**Finding the biaxial strain in the (0001) plane that gives Ti2Sn3Se5S5 (P3m1) a chosen volume per atom**

Runs with PBE+D3(BJ) in VASP are used to find the biaxial strain in the (0001) plane that brings the volume per atom of Ti2Sn3Se5S5 (P3m1) to 22.83 Å³, within 0.06 Å³. Calculations are available only at -1.5, 0, +1.5 and +3 %.

Starting at 0 %, the value is 22.39 Å³.

The value so far is too low. Since stretching a crystal usually gives it more volume, the next setting is +1.5 %, which gives 22.80 Å³. That lies close enough to the target of 22.83 Å³, and the search stops here.